In this example we want to find the strain along [010] under uniaxial stress at which the volume per atom of Sb2Se3 (Pnma) comes to 27.41 Å³, within 0.01 Å³. We answer this with calculations using MACE-MPA-0+D3(BJ) in MACE 0.3.16. Only -0.75, 0, +0.75 and +1.5 % are available as settings for the runs, and any answer must be chosen from among them.

To get started, we calculate at +1.5 % and obtain 27.47 Å³.

Because the current value is too high, we need to push it the other way. Here a basic physical fact helps: stretching a crystal usually gives it more volume. Following it, we choose +0.75 % and obtain 27.42 Å³.

The result lies within the tolerance, which means the search is finished. Reaching 27.41 Å³ took two runs.